Tuning the band gap of SnS2 (CdI2 type) by biaxial strain in the (0001) plane

We look for the biaxial strain in the (0001) plane at which the band gap of SnS2 (CdI2 type) reaches 1.927 eV, within 0.010 eV, using HSE06@PBE in GPAW. Structural relaxation was done separately, with PBE+D3(BJ). We can run at -1, -0.5, 0, +0.5 and +1 % only.

Starting at 0 %, the calculation yields 2.015 eV. This lies above the target. A second run at -1 % sets the direction and gives 2.085 eV.

Drawing a straight line through the last two points puts the target near +1.26 %. We run the closest available setting, +1 %, and get 1.901 eV. From a straight line through the two latest results, the target should lie near +0.72 %. The closest setting, +0.5 %, gives 1.962 eV. The search ends without a match. Between the neighbouring settings +0.5 % and +1 % the results bracket 1.927 eV, but both miss the tolerance. +1 % comes closest at 1.901 eV. Interpolating linearly, the target would be reached at about +0.79 %.

Below is every run from this study, in chronological order.

| strain (%) | band gap (eV) |
|---|---|
| 0 | 2.015 |
| -1 | 2.085 |
| 1 | 1.901 |
| 0.5 | 1.962 |